**A search for a target change in volume per atom of Ba2SrHf3O9 (P4/mmm) by adjusting the pressure**

At which pressure does the change in volume per atom of Ba2SrHf3O9 (P4/mmm) come to -1.9 %, within 0.1 %? This is answered with calculations using CHGNet 0.3.0 in the chgnet package. The choice is limited to 1.5, 3, 4.5 and 6 GPa, because runs were possible only at these settings.

At 1.5 GPa, the first calculation gives -1.0 %.
With the first run at the limit of the range and its value too high, only the settings on the far side were left to try. 3 GPa came next and gave -1.9 %.
This is within the tolerance, so the search ended after two runs.